Here we search for the biaxial strain in its plane that brings the maximum zone-centre phonon frequency without LO shift of WSe2 (single layer) to 299.73 cm⁻¹ within 0.70 cm⁻¹, using PBE in CP2K. Our choice is restricted to 0, +1, +2 and +4 %, because these are the only settings at which a run can be done.

At +2 %, the starting point, the result is 293.62 cm⁻¹. Since the result is too low and one run gives no direction, we add a run at +4 %. It gives 286.49 cm⁻¹. From the last two runs, a straight line suggests +0.3 %. We take the nearest available setting, 0 %, and obtain 299.85 cm⁻¹. This matches the target of 299.73 cm⁻¹ within the tolerance, so the search stops after three runs.